At which strain along [0001] under uniaxial stress does the transverse strain of ScAlGaInO6 (R3) come to 0.18 %, within 0.04 %? This is determined by calculations with LDA in the unnamed code. Calculations are restricted to the settings -1.5, -0.75, +0.75 and +1.5 %.

At +1.5 %, the first calculation yields -0.36 %.
Status: the value is too low. It is known that a crystal that is stretched in one direction usually shrinks across it. Setting -0.75 % lies on the side this indicates, and its result is 0.20 %.
The search ends here, since the result is close enough to the target. Total: two runs.
Interpolation gives approximately -0.670 % for an exact value of 0.18 %.